Dependence of the minimum direct gap of Y3ScIn2N6 (Pmmm) on biaxial strain in the (001) plane

The biaxial strain in the (001) plane required for Y3ScIn2N6 (Pmmm) to have a minimum direct gap of 1.376 eV, within a tolerance of 0.020 eV, is found through a series of HSE06 calculations in VASP. The geometries used here come from an earlier relaxation with r2SCAN. Calculations are available only at the settings 0, +1, +2 and +3 %.

The first run, at +3 %, gives 1.056 eV. The value from the first run, made at the end of the available range, is too low. The search accordingly moves to the settings that remain on one side, beginning with +2 %, which gives 1.188 eV. Following a straight line through the two latest results leads to about +0.6 %. The nearest setting, +1 %, produces 1.306 eV. A linear estimate from the last two results places the target near +0.4 %. The closest setting available, 0 %, yields 1.383 eV. The result therefore matches the target of 1.376 eV within the tolerance, and no further runs are needed.